At which biaxial strain in the (100) plane does the minimum direct gap of SiO2 (rutile) reach 5.117 eV, within 0.050 eV? We answer this with PBEsol calculations in VASP 6.6.1. For this question, the workflow performs runs at -2, -1, 0, +1 and +2 % and at no intermediate setting.

The search begins at 0 %, with a result of 5.318 eV. This is too high, and one run does not show which way to move, so the second run goes to -2 %. It gives 5.809 eV. A straight line through the last two runs reaches the target at about +0.8 %. The nearest available setting is +1 %, which gives 5.100 eV. That is within the tolerance, which ends the search after three runs.